Screening crystals of space group Cm by longitudinal speed of sound

Among 12 crystals of space group Cm, we want one whose longitudinal speed of sound is 7.3 km/s, within 0.2 km/s. The longitudinal speed of sound comes from MACE-MPA-0 calculations in MACE 0.3.16, one crystal at a time. The table below shows the mean nearest-neighbour distance for each candidate. These values come from earlier calculations.

| candidate | mean nearest-neighbour distance (Å) |
|---|---|
| Ta5NbC3 | 2.1854 |
| ZrHfTi4N6 | 2.1180 |
| Co7PtSiGe7 | 2.3417 |
| ScAl3Ga2B2N8 | 1.7399 |
| CdCu2SiTe3Se | 2.5142 |
| Ta2W3N5 | 2.1624 |
| In6As5P | 2.6465 |
| BiSbTe2S | 2.9358 |
| AlGa5N6 | 1.9435 |
| AlGa2InSbAs3 | 2.5259 |
| Sc2AlGa3N6 | 1.9698 |
| Si5Ge2Sn2C | 2.2534 |

We use a trend from earlier results. In crystals of space group Cm, a larger mean nearest-neighbour distance usually comes with a lower longitudinal speed of sound.

The search begins with Si5Ge2Sn2C, which gives 5.1 km/s.

This falls short. We try Sc2AlGa3N6, with a smaller mean nearest-neighbour distance of 1.9698 Å. It gives 7.3 km/s.

The search ends here, after two runs. This is the crystal we looked for.